## Finding the biaxial strain in the (100) plane at which SiO2 (rutile) reaches a target density

To find the biaxial strain in the (100) plane that gives SiO2 (rutile) a density of 4.416 g/cm³ (within 0.010 g/cm³), I ran a series of BKS calculations in LAMMPS 22 Jul 2025. Only the following settings can be run: -2, -1, 0, +1 and +2 %.

At 0 % the result is 4.362 g/cm³. Here it helps to recall that stretching a crystal usually lowers its density. The value is currently too low, so the next run uses -2 % and gives 4.467 g/cm³.

Fitting a straight line to the last two runs gives roughly -1.0 %. Taking the nearest available setting, -1 %, the result is 4.413 g/cm³. That counts as a match for the target, and the search is finished after three runs.